Goal: find the strain along [0001] under uniaxial stress at which the effective hole mass of YSc2InN4 (R-3m) reaches 0.53 mₑ, within 0.01 mₑ. Calculations with PBEsol in Quantum ESPRESSO 7.5. Only -3.6, -2.4, -1.2 and 0 % are open for calculation.

Run 1: 0 %, result 0.40 mₑ. Run one sat at the edge of the available settings and came out too low. With one side left to search, -1.2 % is next. Result: 0.53 mₑ. The target is met within tolerance after two runs. No further runs.